To find the biaxial strain in the (001) plane at which Sc4InN5 (Immm) has a density of 5.406 g/cm³, within 0.020 g/cm³, a series of MACE-MPA-0+D3(BJ) calculations was run in MACE 0.3.16. Runs can be performed at -1.5, 0, +1.5 and +3 %, and at no settings in between.

A first calculation at +1.5 % returns 5.175 g/cm³. At this point the result is too low. It is known that stretching a crystal usually lowers its density. This points the search toward −1.5 %, where the value is 5.414 g/cm³. This meets the target of 5.406 g/cm³ within the tolerance, so the search stops after two runs.